**Target formation energy: a search among crystals of space group I4mm that contain chlorine**

Among 11 crystals of space group I4mm that contain chlorine, we want one whose formation energy is −1.30 eV/atom, within 0.06 eV/atom. The formation energy is calculated for each candidate in turn, with r2SCAN in VASP. Here is the mean nearest-neighbour distance of each candidate, taken from earlier calculations:

| candidate | mean nearest-neighbour distance (Å) |
|---|---|
| Rb2KAsCl5F | 2.60 |
| Cs2NiBrCl5 | 2.57 |
| Li6VBr7Cl | 2.65 |
| K2WBr5Cl | 2.73 |
| La3BiCl4O4 | 2.60 |
| Cs2TeICl5 | 2.87 |
| Cs2SnPbBrCl5 | 3.02 |
| K2SnI4BrCl | 2.98 |
| Cs2SnI4BrCl | 3.02 |
| LuYCl5F | 2.42 |
| Rb2KAsClF5 | 2.31 |

Among crystals of space group I4mm that contain chlorine, those with a larger mean nearest-neighbour distance mostly have a higher formation energy as well, judging by earlier results. That shapes which candidate we try.

The first candidate is Rb2KAsClF5, and its formation energy comes out at −2.55 eV/atom. Too low. Next is K2WBr5Cl, whose mean nearest-neighbour distance is larger at 2.73 Å, and it gives −1.31 eV/atom. The search is done, since this crystal is the match. Total: two runs.